Calculations with PBEsol, performed in VASP, are used to find the strain along [110] under uniaxial stress at which GaInSb2 (P4/mmm) has a Fermi velocity of 8.92 ×10⁵ m/s, allowing a deviation of 0.03 ×10⁵ m/s. Calculations are available only at the settings 0, +1, +2 and +3 %.

The first run, at +1 %, gives 8.84 ×10⁵ m/s. This is too low. A single run does not show which way the setting should move, so a second run is made at +3 %. It gives 8.61 ×10⁵ m/s. A linear estimate from the last two results places the target near +0.3 %. The closest setting that can be used is 0 %, and it yields 8.98 ×10⁵ m/s. Between the neighbouring settings 0 % and +1 %, the result passes the target of 8.92 ×10⁵ m/s, but neither setting gives a value within the tolerance. The closest result, 8.98 ×10⁵ m/s, belongs to 0 %. A linear estimate between the two puts the target at about +0.4 %.